We look for the biaxial strain in the (0001) plane at which K4ZnP2 (R-3m) has a band gap of 0.95 eV, within 0.01 eV. All runs use PBEsol in GPAW 26.7.0. Only the settings 0, +1.5, +3 and +4.5 % are available for runs.

The first result, at 0 %, is 1.01 eV. Result of the first run: too high, at the end of the range of settings. The search therefore continues on the one remaining side, with +1.5 %, which gives 0.95 eV. This meets the target: +1.5 %, with 0.95 eV, after two runs.